For HfSe2 (P4_2/nmc), the lattice parameter a depends on the pressure. The aim is to find the setting that gives 4.585 Å within a tolerance of 0.002 Å, and PBE calculations in ABINIT 10.8.3 are used for this. It is assumed that runs are possible at 0, 0.5, 1, 1.5 and 2 GPa and at no other settings.

The first run, at 0 GPa, gives 4.610 Å.
It is known that pressure usually shortens the lattice parameters. With the current value too high, the setting is therefore moved to 1 GPa, and 4.594 Å is obtained.
The linear estimate from the last two runs is about 1.56 GPa. Since 1.5 GPa is the nearest available setting, it is chosen, and it gives 4.586 Å.
This value is accepted, as it lies within the tolerance of the target.